A search over crystals of space group I-4 for a given Debye temperature

Using PBEsol in the unnamed code, the Debye temperature of 10 crystals of space group I-4 is calculated one at a time until one comes to 548.4 K, within 10.0 K. Earlier calculations give the mean nearest-neighbour distance for every candidate, as follows:

| candidate | mean nearest-neighbour distance (Å) |
|---|---|
| ZrHfGe2O8 | 1.839 |
| LiAgB2Te4 | 2.387 |
| Ag2AsPN4 | 1.842 |
| LiAgB2O4 | 1.674 |
| MgCdSn2P4 | 2.524 |
| LiAgB2S4 | 2.065 |
| Al4GaP5 | 2.365 |
| LiAgB2Se4 | 2.194 |
| BaCaW2O8 | 1.920 |
| Li2GaInS4 | 2.338 |

What helps here is that, for crystals of space group I-4, earlier results show a larger mean nearest-neighbour distance mostly going with a lower Debye temperature. I picked candidates on that basis.

First came LiAgB2S4. Its Debye temperature came out at 430.8 K. That is too low, so the next candidate has a smaller mean nearest-neighbour distance: ZrHfGe2O8, with 1.839 Å. It gave 549.3 K. Since that is close enough to 548.4 K, this crystal is the one the search was meant to find, and the search ends after two runs.